Our target is a lattice parameter a of 3.0956 Å for FeNiB2 (Pmn2_1), with a tolerance of 0.0050 Å. The setting we vary is the share of Ni replaced by Pd, and each run uses revPBE in the unnamed plane-wave code. The workflow can run calculations only at 0, 25, 75 and 100 %.

The first run, at 0 %, gives 3.0844 Å. With the first result too low and the first setting already at the edge of the range, there is only one direction left to search. Running 75 % next gives 3.1511 Å. The runs at 0 % and 75 % fall on either side of the target. At 25 %, which lies between them, the result is 3.1089 Å. No available setting meets the tolerance. The neighbouring settings 0 % and 25 % bracket the target of 3.0956 Å, yet both miss it. Of these, 0 % comes closest with 3.0844 Å. Interpolating linearly between their results puts the target at about 11 %.